The aim is to find which of 11 crystals that contain sulfur has a band gap of 2.005 eV, within 0.080 eV. The band gap is calculated with PBEsol in GPAW 26.7.0 with local orbitals, one candidate at a time.

Each candidate's mean atomic mass is already available, as listed below.

```
candidate       structure  mean atomic mass (u)
BeS           zinc blende                 20.54
Zn2BeSeS2            P3m1                 47.14
GeSnSeS            Pmc2_1                 75.59
W3MoS12              P4mm                 64.51
CdSnS2               P3m1                 73.81
Sn2TeS                 Pm                 99.27
Zn3Al3As2PS3           Cm                 46.17
FeS2                 Pnnm                 39.99
ZnAlPS                R3m                 38.85
TiSn3Te4S4            R3m                 86.89
LiSbS3                R3c                 44.98
```

For crystals that contain sulfur, earlier results show that a higher mean atomic mass mostly goes with a smaller band gap, and the choice of candidates follows this.

We start with FeS2, which gives 0.888 eV. Since the value falls short of the target, BeS follows, with a lower mean atomic mass (20.54 u) and a result of 3.835 eV. A linear estimate from the last two results gives a mean atomic mass of about 32.62 u. The closest remaining candidate, ZnAlPS at 38.85 u, yields 2.002 eV. This is within tolerance of the target, 2.005 eV, so this crystal is the one sought. The search took three runs.